### Finding a crystal with a given electron affinity among films that contain bromine

Among 10 films that contain bromine, we look for an electron affinity of 5.26 eV within 0.10 eV. Candidates are run one after another with LDA in CP2K. Geometries were relaxed with r2SCAN before the runs reported here.

Below, each candidate is listed with its band gap from earlier calculations.

```
candidate          crystal structure                               film  band gap (eV)
Si2Ge2Br(0001)                     –  13 Å, H-capped, Br at the surface          0.414
RbKIBr(110)                   P4/mmm                             10.4 Å          3.865
Na3BrCl2(110)                 I4/mmm                              5.7 Å          4.622
CdBiS2Br(010)                   C2/m                              6.0 Å          0.816
MgInBr3(001)                    Pnma                              7.6 Å          3.167
AgBr(001)                  rock salt                             14.2 Å          0.498
Cs2ScCoBr6(10-10)              P-3m1                              6.6 Å          0.581
Rb2CuBr2Cl2(001)                Cmce                              7.1 Å          0.678
Cs2MgCdBr6(10-10)              P-3m1                             13.1 Å          3.204
Cs2SnBr6(111)                  Fm-3m                             18.7 Å          1.354
```

Earlier results for films that contain bromine show that those with a larger band gap mostly have a smaller electron affinity. This guides the choice of candidates. We start with Na3BrCl2(110), which gives 2.36 eV. Since the result falls short, the next pick has a smaller band gap: Cs2SnBr6(111) at 1.354 eV, yielding 5.13 eV. The linear estimate from the last two results is a band gap of about 1.201 eV. CdBiS2Br(010), with 0.816 eV, is nearest among those left and gives 4.94 eV. Against expectation, CdBiS2Br(010) took the value away from the target. Clearly more than band gap matters here, and the search goes on. Since the result falls short, the next pick has a smaller band gap: Si2Ge2Br(0001) at 0.414 eV, yielding 5.28 eV. Here the search ends, since this is the crystal that was looked for.